# Finding the share of Ga replaced by Al that gives Ga2Au (antifluorite) a chosen maximum zone-centre vibration frequency

At which share of Ga replaced by Al does the maximum zone-centre vibration frequency of Ga2Au (antifluorite) reach 298.87 cm⁻¹, within 5.00 cm⁻¹? This section answers the question with PET-OMAD-S calculations in UPET. The set of allowed settings is limited to 0, 37.5, 50, 75 and 100 %.

The first run, at 100 %, gives 313.55 cm⁻¹. The first run used a setting at one end of the range, and its value came out too high. Only settings on one side remain, so the next run uses 50 %. It gives 258.98 cm⁻¹. The last two runs define a straight line, which crosses the target at about 87 %. At 75 %, the nearest available setting, the result is 290.11 cm⁻¹. The search ends without a match. Between 75 % and 100 % the result passes 298.87 cm⁻¹, yet both values stay outside the tolerance. The best available choice is 75 %, which gives 290.11 cm⁻¹. A linear estimate places the target at about 84 %.